Which of these 11 crystals that contain silicon has a mean nearest-neighbour distance of 2.61 Å, within 0.03 Å? I calculated the mean nearest-neighbour distance with PBE in CP2K 2026.2, one candidate at a time. For each candidate the mean atomic mass is already known and given here.

```
candidate   structure  mean atomic mass (u)
LaSi2        I4_1/amd                 65.03
Ti3Si3S2O2         C2                 32.40
SiGe3           P-3m1                 61.49
FeSi            P2_13                 41.97
ZrSiPbO6           P2                 46.94
Ti4PtSi3           Pm                 58.85
Si3Sn            C2/m                 50.74
Zr2TaNbSi4       Pmmm                 71.08
TiNbSi2Ge2       F222                 57.03
CaIrSi3          I4mm                 63.31
K2SiF6          Fm-3m                 24.47
```

Earlier results for crystals that contain silicon show that those with a higher mean atomic mass mostly have a larger mean nearest-neighbour distance. I used this to guide the choice.

The search starts at Si3Sn, whose mean nearest-neighbour distance is 2.42 Å.

To bring the value up I chose Ti4PtSi3, with a higher mean atomic mass (58.85 u). It gives 2.51 Å.

From a linear estimate over the last two runs, the mean atomic mass should be about 67.86 u. The closest remaining candidate is LaSi2 at 65.03 u, which gives 2.62 Å.

That is close enough to 2.61 Å, so the search ends with this crystal.